Our question is this: which biaxial strain in the (0001) plane brings the density of states near the Fermi level of ReMoTe2S2 (P3m1) to 0.410 states/eV per atom, to within 0.006 states/eV per atom? To find out, we run calculations with PBE+D3(BJ) in VASP 6.6.1. We can only run the calculations at the following settings: -4.5, -3, -1.5 and 0 %. Values in between are not available.

The calculation at -3 % comes first and gives 0.368 states/eV per atom. We are below the target, and one run is not enough to know the direction. So the next run is at 0 %, and it gives 0.430 states/eV per atom. If we draw a straight line through the last two results, it hits the target at about -1.0 %. We run the nearest available setting, -1.5 %, and get 0.407 states/eV per atom. We have hit the target of 0.410 states/eV per atom closely enough, so no more runs are needed. In total the search took three runs.